The question here is at which biaxial strain in the (001) plane the minimum direct gap of YSc2In2N5 (Immm) reaches 0.99 eV, within 0.01 eV, and we answer it with PBE calculations in SIESTA. Now, runs can be done at -0.8, 0, +0.8 and +1.6 %, but not at any other setting.

Beginning at 0 %, the result is 1.01 eV. Too high, but one run alone doesn't show the direction, so we try +1.6 % next and get 0.92 eV. With the target bracketed by 0 % and +1.6 %, +0.8 % is the natural next setting. It gives 0.99 eV. That is within the tolerance of the target, so the search stops here.

The following table lists each of these runs, from the first one to the last.

```
strain (%)  minimum direct gap (eV)
0                              1.01
1.6                            0.92
0.8                            0.99
```